The aim is a volume per atom of 16.132 Å³ for TaNbIr2 (P4/mmm), within 0.030 Å³, by changing the biaxial strain in the (001) plane. Each setting was calculated with MACE-MPA-0, using MACE. Since the calculations can only be done at -1.6, -0.8, 0, +0.8 and +1.6 %, the question really comes down to which of these settings gets closest.

I started at 0 %, which gives 16.193 Å³.

The current result is too high, and stretching a crystal usually gives it more volume. Putting those two together, the next setting to try was −0.8 %. It gave 16.030 Å³. Between −0.8 % and 0 % there is no setting left to try, and neither result is within the tolerance of the target. The target, 16.132 Å³, lies between them. The nearest result is that of 0 %, 16.193 Å³, and a linear interpolation puts the crossing at about −0.30 %.